# A crystal with a set band gap, sought among crystals that contain gallium

Which of 10 crystals that contain gallium has a band gap of 2.70 eV, within 0.20 eV? Candidates are calculated one after another with HSEsol, run in the unnamed plane-wave code. Relaxation of the structures was done earlier, with PBEsol, a different method. The mean atomic mass of each candidate is already known and is listed below.

```
candidate           mean atomic mass (u)
Y3ScGa2N6 (Cm)                        45
Lu3Ga4InO12 (R3)                      56
LuGaO3 (R3)                           59
Al2GaIn2Sb5 (R3m)                     96
YGaO3 (R32)                           41
Ga2O3 (C2/m)                          37
Al2GaIn3As3P3 (Cm)                    65
AlGaO3 (C2/m)                         29
YSc2Ga2N5 (I-4m2)                     39
GaCuS2 (P3m1)                         49
```

The choice was guided by earlier results for crystals that contain gallium: where the mean atomic mass is higher, the band gap is mostly smaller. A first calculation, for GaCuS2, gives 0.00 eV. Since the last value falls short of the target, a candidate with a lower mean atomic mass is chosen. AlGaO3 (29 u) gives 5.16 eV. A linear estimate from the last two results places the target near a mean atomic mass of 39 u. The closest remaining candidate, YSc2Ga2N5 at 39 u, gives 2.95 eV. A straight line through the last two results puts the target at a mean atomic mass of about 40 u. Of those left, YGaO3 comes nearest (41 u) and gives 4.85 eV. The result for YGaO3 moved away from the target, against the rule of thumb. So the mean atomic mass is not all that counts. The search continues. Since the last value exceeds the target, a candidate with a higher mean atomic mass is chosen. Y3ScGa2N6 (45 u) gives 2.79 eV. This crystal is the one sought, and the search ends.